## Finding the pressure that gives Ti8CN3 (P2/m) the wanted volume per atom

We want to know at what pressure the volume per atom of Ti8CN3 (P2/m) comes to 12.181 Å³, give or take 0.030 Å³. To find out, we run r2SCAN in VASP. You can pick from 0, 3, 6, 9 and 12 GPa, and no other settings are possible for the runs.

At 0 GPa, our first calculation gives 12.527 Å³. We know that pressure lowers the volume per atom. With the current value too high, that points towards 3 GPa, and the run there gives 12.353 Å³. A straight line through the last two runs reaches the target at about 6.0 GPa. The nearest setting available is 6 GPa, which gives 12.192 Å³. That falls within the tolerance, so the search is finished.